Here the biaxial strain in the (001) plane serves as the setting to be tuned. The goal is a Poisson's ratio of 0.2433 for Ga2AsP (P-4m2), within 0.0020, as calculated with PBEsol in Quantum ESPRESSO. Each calculation must use one of the settings -3, -2, -1 and 0 %. Settings outside this list are not available.

At −3 %, the result is 0.2743.

The first run was made at an extreme setting. Its result was too high. This left only the settings on one side as candidates. The next choice was −2 %, which gave 0.2621.

Drawing a straight line through the last two points places the target near −0.5 %. At 0 %, the nearest setting, the result is 0.2442.

With this result, the target of 0.2433 is met within the tolerance. The search is complete.